## Setting the strain along [100] under uniaxial stress for a given density of Pt4Si3Ge (Pm)

It is to be determined at which strain along [100] under uniaxial stress a density of 12.834 g/cm³ ± 0.006 g/cm³ is obtained for Pt4Si3Ge (Pm). PET-OMAD-S calculations are run in UPET for this. Runs can be performed at the following settings only: -2, -1, 0, +1 and +2 %.

A first run at 0 % gives 12.806 g/cm³. It is known that stretching a crystal usually lowers its density. With the current value too low, the search was therefore moved to -1 %, which gave 12.835 g/cm³. This result is accepted, as it falls within the tolerance of the target. The search required two runs.